### Ionisation energy among films that contain silicon

In this part we want to find which of 13 films that contain silicon has an ionisation energy of 5.9 eV, within 0.1 eV. The ionisation energy is calculated for one candidate at a time with PBEsol in Quantum ESPRESSO. For each candidate, the band gap is known from previous calculations:

| candidate | crystal structure | film | band gap (eV) |
|---|---|---|---|
| SiGeN2O(010) | Cm | 7.5 Å | 1.66 |
| SiO2(110) | C222_1 | 4.4 Å | 5.51 |
| TiSiO4(100) | Cmmm | 6.2 Å | 3.20 |
| LiYSi(10-10) | P-62m | 6.0 Å | 0.30 |
| CdSiP2(11-20) | R3m | 7.8 Å | 0.50 |
| Zr3Si3S4O8(001) | – | 8 Å, S at the surface | 1.20 |
| MgSiO3(100) | C2/m | 5.2 Å | 2.96 |
| HfSiO4(110) | F-43m | 5.8 Å | 0.95 |
| SiGe3Sn2(11-20) | P3m1 | 8.4 Å, H-capped | 0.87 |
| SnGeSiC(11-20) | R3m | 3.7 Å | 0.82 |
| SiGe2Sn3(11-20) | P3m1 | 6.4 Å, H-capped | 1.03 |
| Si2P2S(010) | Cmc2_1 | 6.3 Å | 0.79 |
| Zr3Si3Br2N6F4(010) | – | 7 Å, Br at the surface | 2.77 |

Our choice was guided by earlier results for films that contain silicon, where those with a larger band gap mostly also have a higher ionisation energy. First we calculated HfSiO4(110): 5.3 eV. The result is too low. SiGeN2O(010), with a band gap of 1.66 eV, is a candidate with a larger band gap, and it gives 6.5 eV. A straight line through the last two results puts the target at a band gap of about 1.31 eV. Of the candidates left, Zr3Si3S4O8(001) comes nearest (1.20 eV), and it gives 6.0 eV. So this is the crystal we were looking for.